This page records a search for the pressure that brings the bulk modulus of ZrCo2Si2 (I4/mmm) to 266.33 GPa (tolerance 4.00 GPa), using PET-OMAD-S in UPET 0.3.1. The only settings available for runs are 0, 5, 10, 15 and 20 GPa.

Starting at 0 GPa, I get 181.98 GPa. Since the starting setting was already an extreme one and the result was too low, I could only move in one direction. The next run, with 10 GPa, gives 228.23 GPa. The linear estimate from the last two points is about 18.2 GPa. I ran the closest available setting, 20 GPa, and got 268.67 GPa. This meets the target of 266.33 GPa within the tolerance, and I stopped after three runs.